Finding the share of Se replaced by Te that gives PbSe (rock salt) a chosen mean nearest-neighbour distance

The question is which share of Se replaced by Te gives PbSe (rock salt) a mean nearest-neighbour distance of 3.18 Å, with a tolerance of 0.01 Å. Runs with rev-vdW-DF2 in VASP 6.6.1 settle it. We can run the calculation only at 0, 25, 50, 75 and 100 %.

We begin at 0 % and obtain 3.09 Å. With the first run at the outermost setting and its value too low, all remaining settings lie on a single side. The calculation therefore continues with 25 %, which yields 3.13 Å.

From a linear estimate through the last two points, the target lies at about 56 %. At 50 %, the closest available setting, the calculation gives 3.18 Å. Here the result reaches the target of 3.18 Å within the tolerance, and the search ends.